**Searching lithium vacancies for a target defect formation energy**

We seek, among 11 lithium vacancies, a crystal whose defect formation energy equals 2.5 eV to within 0.1 eV. Each candidate is computed in turn with MACE-MPA-0 in MACE 0.3.16. Earlier calculations give the outward shift of the neighbours of each candidate, as listed below.

```
candidate,crystal structure,defect,mean outward shift of neighbours (Å)
LiAgCl2,P3m1,"Li vacancy, cell of 35 atoms",0.20
Ba2LiOsO6,Fm-3m,"Li vacancy, cell of 39 atoms",0.06
NaLiNb2O6,R3,"Li vacancy, cell of 39 atoms",0.12
LiMgN,Pnma,"Li vacancy, cell of 23 atoms",-0.09
Li2TaNbS6,R3,"Li vacancy (site 1 of 2), cell of 29 atoms",0.02
Li2AlAg,F-43m,"Li vacancy (next to 4 Ag and 4 Li), cell of 31 atoms",-0.12
Li2TaNbO6,R3,"Li vacancy (site 1 of 2), cell of 39 atoms",0.09
LiNbO3,R3c,"Li vacancy, cell of 39 atoms",0.12
Li2NbBiO6,R3,"Li vacancy (site 2 of 2), cell of 39 atoms",0.11
LiGa4Ru,P4/mmm,"Li vacancy, cell of 23 atoms",-0.06
LiGa2Pd,Heusler,"Li vacancy, cell of 31 atoms",-0.12
```

Among lithium vacancies, a larger outward shift of the neighbours has mostly gone with a higher defect formation energy in earlier results. The choice of candidates follows this trend.

1. We begin with the Li vacancy in LiMgN, obtaining 1.3 eV.
2. A larger outward shift of the neighbours is needed, and the Li vacancy in Li2TaNbS6 (0.02 Å) is calculated next, returning 2.5 eV.

Since this agrees with the target of 2.5 eV, the search ends with this crystal.